### Young's modulus across crystals that contain zirconium

Question: which of 8 crystals that contain zirconium has a Young's modulus of 105.1 GPa, within 9.0 GPa? We calculate the Young's modulus one candidate at a time, using r2SCAN+rVV10 in the unnamed plane-wave code.

Earlier calculations give the volume per atom of each candidate. The table below lists them.

```
candidate,volume per atom (Å³)
ZrGePb2O6 (Amm2),13.521
ZrC (zinc blende),16.375
ZrWTe2S2 (P-6m2),22.641
ZrC (NiAs type),12.972
LaLuZr2O7 (Imma),13.474
ZrZnF6 (Fm-3m),16.204
ZrGe3O8 (Cmmm),10.136
ZrTiSnPbO6 (R3m),13.386
```

The choice is guided by earlier results for crystals that contain zirconium. They show that a larger volume per atom mostly comes with a lower Young's modulus. First up is ZrC (NiAs type), with a Young's modulus of 344.8 GPa. The result is above the target. The next candidate should have a larger volume per atom. We take ZrWTe2S2, whose volume per atom is 22.641 Å³, and get 24.5 GPa. Below target. The next choice is ZrC (zinc blende), with a smaller volume per atom of 16.375 Å³. Its result is 110.2 GPa. The result is close enough to the target. So this crystal is the one we wanted.